Density of SnSiO4 (Cmmm) as a function of biaxial strain in the (001) plane

For SnSiO4 (Cmmm), the biaxial strain in the (001) plane is varied until the density is within 0.008 g/cm³ of 5.953 g/cm³. All runs use PBEsol in GPAW. The permitted settings are -1.5, -1, -0.5 and 0 %. No other values can be requested.

At 0 %, the first calculation yields 5.860 g/cm³.

Value so far: too low. Physically, stretching a crystal usually lowers its density. The search therefore moves to -0.5 %, with the result 5.899 g/cm³.

The last two runs, joined by a straight line, give an estimate of -1.19 %. At -1 %, the nearest setting available, the result is 5.938 g/cm³.

The previous step was too small. Going further, to -1.5 %, gives 5.976 g/cm³.

No setting reaches the target. -1.5 % and -1 % are neighbouring settings whose results bracket 5.953 g/cm³, but neither lies within the tolerance. The closest is -1 %, with 5.938 g/cm³. Linear interpolation between the two results reaches 5.953 g/cm³ at about -1.20 %.